The density of TiNbGe2 (Cmmm) depends on the biaxial strain in the (001) plane. We seek the setting that gives 7.48 g/cm³, within 0.01 g/cm³, using calculations with PBEsol in Quantum ESPRESSO. Runs may be carried out at -1.5, -1, -0.5 and 0 %, and at no other settings.

Starting at 0 %, we obtain 7.41 g/cm³.

We know from physics that stretching a crystal usually lowers its density. With the present value too low, the appropriate next setting is −1 %, and the calculation there gives 7.48 g/cm³. This lies within the tolerance of the target, and the search ends here after two runs.